At what share of Ge replaced by Sn does the mean nearest-neighbour distance of Ge (diamond) come to 2.733 Å, within 0.010 Å? This is answered by calculations with PBE, carried out in VASP 6.6.1. Within this data set, results can only be looked up at 0, 37.5, 50, 75 and 100 %.

The search starts at 100 %, where the result is 2.881 Å. The search started at one end of the available settings. That first value is too high, so the remaining candidates all lie on one side, and 50 % comes next. Its result is 2.691 Å.

The target lies between the results at 50 % and 100 %, so the next run is at 75 %, between the two. It gives 2.759 Å. The search stops here without a setting that fits. The neighbouring settings 50 % and 75 % give results on both sides of 2.733 Å, but both are outside the tolerance. The closer of the two is 75 %, with 2.759 Å. A straight line between them suggests about 65 % as the point where the target would be met.